The question to be answered is which of 13 crystals that contain tellurium has a formation energy of -0.243 eV/atom, within 0.040 eV/atom. The formation energy is calculated for one candidate at a time with PET-OMAD-S+D3(BJ) in UPET. Earlier calculations provide the volume per atom for every candidate, as given in the following table.

| candidate | structure | volume per atom (Å³) |
|---|---|---|
| Mg4TeSe2S | Pmm2 | 25.88 |
| WMoTe2S2 | P-6m2 | 19.34 |
| Hg3Te2Se | P3m1 | 31.47 |
| Cd2Hg2Te3S | Pm | 30.73 |
| Mg3Te2S | P3m1 | 28.31 |
| GaAg2BTe4 | I-4 | 25.84 |
| Zn3CdHg2Te3Se3 | P31m | 27.19 |
| ZnCd3Te2Se2 | Pm | 28.52 |
| MoTeSe | P6_3mc | 20.60 |
| Cd2TeSe | P3m1 | 30.04 |
| InAuTe2 | I-42d | 31.68 |
| BiSbTe2Se | P2_1/m | 28.92 |
| Zn6TeSe3S2 | C2 | 21.39 |

Earlier results for crystals that contain tellurium show a tendency for a larger volume per atom to go with a higher formation energy, and this tendency guides the search. A first calculation is made for InAuTe2, giving -0.037 eV/atom. As the result is too high, BiSbTe2Se is taken next, its volume per atom of 28.92 Å³ being smaller. The calculation gives -0.240 eV/atom. This crystal is therefore the one sought, and the search is ended.